# On the pressure required for a prescribed mean nearest-neighbour distance of RuMoN2 (P3m1)

At which pressure does the mean nearest-neighbour distance of RuMoN2 (P3m1) come to 2.060 Å, within 0.001 Å? This is determined from r2SCAN calculations carried out in the unnamed plane-wave code. Runs can be performed at 0, 5, 10, 15 and 20 GPa and at no other settings.

A first calculation at 20 GPa gives 2.055 Å. The current value is too low. It is known that pressure usually brings the atoms closer together. The search therefore moves to 10 GPa, which yields 2.067 Å.

A straight line through the last two runs reaches the target at about 15.8 GPa. The nearest available setting, 15 GPa, gives 2.060 Å. The result is within the tolerance, so the search is complete after three runs.